Crystals of four elements: looking for a suitable minimum optical phonon frequency

To find a crystal with a minimum optical phonon frequency of 15.40 cm⁻¹ (within 3.00 cm⁻¹) among 9 crystals of four elements, I ran PET-OMat-S calculations in UPET, one candidate after another. Here are the bulk moduli of the candidates, as known from previous calculations:

```
candidate          bulk modulus (GPa)
Y2MgTiS6 (P-6m2)                58.69
Ni2Ir2SiGe (P4mm)              214.80
Mn2NiAuSb2 (R3m)                88.64
CoPdSiGe (P4mm)                156.24
Cs3SbAsBr9 (P3m1)                8.92
TaNbW2Si5 (Cm)                 190.13
ZrHf2NiSi4 (Pm)                126.58
Cd4Te2SeS (R3m)                 40.11
CsBiP2Se6 (P2_1)                10.34
```

For crystals of four elements, previous results suggest that where the bulk modulus is higher, the minimum optical phonon frequency is mostly higher too. I let that guide the search.

The first candidate was Ni2Ir2SiGe, with a minimum optical phonon frequency of 87.19 cm⁻¹.

With the result too high, I turned to Mn2NiAuSb2, which has a lower bulk modulus (88.64 GPa), and obtained 54.92 cm⁻¹.

Being above the target, this pointed towards a lower bulk modulus, so I took CsBiP2Se6 next, with a bulk modulus of 10.34 GPa, and got 20.48 cm⁻¹.

Since the result is above the target, I picked Cs3SbAsBr9, whose bulk modulus is lower, at 8.92 GPa. It came out at 13.37 cm⁻¹.

This crystal fits the target, so no further candidates needed checking.